### Finding the biaxial strain in the (0001) plane that gives InAlSb2 (P3m1) a target volume per atom

Search for InAlSb2 (P3m1): at what biaxial strain in the (0001) plane is the volume per atom equal to 31.586 Å³, within 0.030 Å³? Each run is a PBEsol calculation in GPAW 26.7.0. Runs are available only at -1.5, -1, -0.5 and 0 %.

Run 1 at -1 % gives 31.135 Å³. The value is too low, and stretching a crystal usually gives it more volume. So 0 % comes next. It gives 31.578 Å³. Result: 0 %, with 31.578 Å³. This meets the target.